### Using the pressure to bring the mean nearest-neighbour distance of CdCO3 (R-3c) to a chosen value

What we set out to find was the pressure that brought the mean nearest-neighbour distance of CdCO3 (R-3c) to 1.4816 Å within 0.0010 Å, using PBEsol calculations in VASP. Only the settings 0, 3, 6 and 12 GPa are admissible for the calculations.

The first run, at 0 GPa, gave 1.4948 Å. At this point the value was too high. We knew that pressure usually brings the atoms closer together, so we moved to 3 GPa, which gave 1.4879 Å. A straight line through the last two runs reached the target at about 5.7 GPa. The nearest setting available was 6 GPa, and it gave 1.4819 Å. That was within the tolerance, so we stopped there.